To find which of 11 single layers comes within 0.090 eV of an ionisation energy of 8.414 eV, I ran PBE0@PBE in GPAW for one candidate at a time. The geometries come from a prior relaxation with r2SCAN+D3(BJ). Below is the band gap of each candidate, taken from earlier calculations.

```json
[
  {"candidate": "As2Se3", "band gap (eV)": 3.31},
  {"candidate": "AuBr", "band gap (eV)": 3.67},
  {"candidate": "SnSeS", "band gap (eV)": 2.41},
  {"candidate": "BiClO", "band gap (eV)": 4.47},
  {"candidate": "ZnCdBr2Cl2", "band gap (eV)": 5.54},
  {"candidate": "ZrIN", "band gap (eV)": 3.25},
  {"candidate": "HfSe2", "band gap (eV)": 2.12},
  {"candidate": "CdI2", "band gap (eV)": 4.10},
  {"candidate": "GaS", "band gap (eV)": 3.96},
  {"candidate": "In2Te5", "band gap (eV)": 2.39},
  {"candidate": "CaH2O2", "band gap (eV)": 6.08}
]
```

The choice of candidates rests on earlier results for single layers: those with a larger band gap mostly have a higher ionisation energy. The first candidate is GaS, with an ionisation energy of 7.096 eV. The value is too low, so a larger band gap is needed. ZnCdBr2Cl2, at 5.54 eV, gives 8.442 eV. This is the crystal in question. The search is finished after two runs.